Goal: find the biaxial strain in the (0001) plane that brings the strain normal to the plane of InHg (R-3m) to 2.0 %, give or take 0.3 %. Method: r2SCAN+SOC, code: the unnamed code. Runs are possible only at -2.4, -1.2, +1.2 and +2.4 %.

Our first setting is +1.2 %. It gives -1.5 %. The value so far is too low. Since a crystal that is stretched in a plane usually gets thinner across it, the next setting to try is -1.2 %, which gives 1.1 %. From the last two runs, a straight line predicts the target at roughly -2.0 %. The nearest setting on offer is -2.4 %. It yields 2.1 %. The result lies within the tolerance, and we stop the search at this point.